Calculations with PET-MAD-S 1.6 in UPET were used to find at which strain along [001] under uniaxial stress the uniaxial stress of LiVO3 (C2/c) came to 1.24 GPa, within 0.20 GPa. Only the settings -3, -1.5, +1.5 and +3 % were open to calculation.

A first calculation at +3 % yielded 2.41 GPa. It was known that more stretching needs more tensile stress. As the value was too high, −1.5 % was chosen next, and it gave −1.21 GPa. The straight line through the two most recent results crossed the target near +1.5 %. At +1.5 %, the nearest available setting, the result was 1.18 GPa. The target of 1.24 GPa was thereby met within the tolerance, and the search ended after three runs.